The aim is to find, among 8 films with (001) faces that contain aluminium, one with a work function of 4.101 eV within 0.030 eV. Candidates are calculated one at a time with PBEsol in SIESTA.

The mean nearest-neighbour distance of every candidate is known from previous calculations and is tabulated as follows.

| candidate | crystal structure | film | mean nearest-neighbour distance (Å) |
|---|---|---|---|
| Zn2Al5(001) | C2/m | 8.3 Å | 2.6859 |
| Al(001) | fcc | 8.0 Å | 2.8448 |
| Zr2AlPt(001) | – | 8 Å, Al at the surface | 2.7372 |
| Li9Al4(001) | C2/m | 5.2 Å | 2.6949 |
| Ti3Al2Ga(001) | – | 14 Å, Al at the surface | 2.7504 |
| Al5Co(001) | P2/m | 19.4 Å | 2.5882 |
| Ti3AlGaSn(001) | – | 14 Å, Sn at the surface | 2.7513 |
| Ti2AlRu2Si(001) | – | 7 Å, Al at the surface | 2.4455 |

Within films with (001) faces that contain aluminium, earlier data show that crystals with a larger mean nearest-neighbour distance mostly also have a larger work function. This is used to direct the search.

1. The calculation for Zn2Al5(001), the first candidate, gives a work function of 4.016 eV.
2. This is too low, so a crystal with a larger mean nearest-neighbour distance is taken next: Li9Al4(001), whose mean nearest-neighbour distance is 2.6949 Å. It gives 2.255 eV.
3. With Li9Al4(001), the value moved the wrong way, despite the guide. The mean nearest-neighbour distance does not account for everything, and further candidates are calculated. As the value is below the target, Al(001) is tried next, having a larger mean nearest-neighbour distance (2.8448 Å). It yields 4.102 eV.

This lies within the tolerance of the target, and the crystal is the one looked for. The search ends after three runs.